The task is to find which of 13 crystals of space group R-3m that contain arsenic has a shear modulus of 37 GPa, to within 2 GPa. We work through the candidates one by one. The calculations use PET-MAD-S 1.6 in UPET. The table below lists the formation energy of each candidate. These values come from earlier calculations.

| candidate | formation energy (eV/atom) |
|---|---|
| Ag4AsCl | -0.0103 |
| K4AsF | -1.1618 |
| Zn6Sb3As | 0.0462 |
| Ca6As3P | -1.0852 |
| AgSn2As2 | 0.0301 |
| CaAs2C | 0.0989 |
| KSn2As2 | -0.3461 |
| Zr2Hf2AsC3 | -1.1306 |
| Sr2AsBr | -1.9126 |
| Pb6As3P | 0.1919 |
| K4CdAs2 | -0.5658 |
| SrZrAs2 | -1.3906 |
| MgGa2As2 | -0.4218 |

Earlier results for crystals of space group R-3m that contain arsenic show a trend. Those with a higher formation energy mostly have a lower shear modulus. I used this to choose the next candidate. Our first candidate is Zn6Sb3As, with a calculated shear modulus of 15 GPa. That value is too low. We move to a lower formation energy and take MgGa2As2, whose formation energy is -0.4218 eV/atom. The result is 36 GPa. This result is within the tolerance, so the search is over. This is the crystal we wanted.